The question here is what share of Ni replaced by Co brings the net spin moment per atom of FeNi6Pt (Fm-3m) to 0.895 μB, to within 0.040 μB. Calculations with revPBE in FLEUR answer it. Before these calculations, the structures had been relaxed with PBEsol. For this check, the available settings are 0, 16.7, 50, 83.3 and 100 %, so the answer has to come from one of those.

Starting at 100 % gives 1.614 μB. The value from the first run is too high, and that run used the end setting of the range. So the only settings worth trying are on the opposite side. With 83.3 % the result is 1.494 μB. The value is closer but not there yet, so 16.7 % is next. It gives 1.001 μB. The last two runs, joined by a straight line, hit the target at roughly 2 %. 0 % is the nearest setting I can use, and it gives 0.870 μB. That is within the tolerance, so the search stops here.